## On the pressure required for a chosen band gap in LaLuO3 (R-3c)

For LaLuO3 (R-3c), we seek the pressure that yields a band gap of 4.005 eV to within 0.009 eV, by means of revPBE+D3(BJ) calculations in CP2K. The calculations employ structures relaxed in advance with PBEsol. Runs are available exclusively at 0, 4, 8, 12 and 16 GPa, and no intermediate settings were examined.

The first calculation, at 0 GPa, gives 4.022 eV. The starting setting lay at the end of the available range and produced a value that was too high. Only settings on one side are thus admissible, and 8 GPa, tested next, gives 3.958 eV. A straight line through the last two runs reaches the target at approximately 2.1 GPa. The nearest available setting, 4 GPa, gives 3.999 eV. Agreement with 4.005 eV is thus achieved within the tolerance, concluding the search after three runs.